# Adjusting biaxial strain in the (0001) plane to obtain a given c-axis product of resistivity and mean free path for Zr (hcp)

Using the unnamed code with r2SCAN, I determine at which biaxial strain in the (0001) plane the c-axis product of resistivity and mean free path of Zr (hcp) is 12.644 ×10⁻¹⁶ Ω m², to within 0.060 ×10⁻¹⁶ Ω m². My calculations are restricted to the settings -1, 0, +1 and +2 %, so I cannot evaluate any value in between.

I begin with a run at +1 % and obtain 12.073 ×10⁻¹⁶ Ω m². The result falls short of the target. To see which way to move, I make a second run at 0 %, which gives 11.783 ×10⁻¹⁶ Ω m². The last step went the wrong way, so I go to +2 %, on the other side. It gives 12.659 ×10⁻¹⁶ Ω m². The result lies within the tolerance. I end the search after three runs. Interpolated between the runs, the value of exactly 12.644 ×10⁻¹⁶ Ω m² lies at about +1.97 %.

I list the complete sequence of runs below, in the order in which I performed them.

| strain (%) | c-axis product of resistivity and mean free path (×10⁻¹⁶ Ω m²) |
|---|---|
| 1 | 12.073 |
| 0 | 11.783 |
| 2 | 12.659 |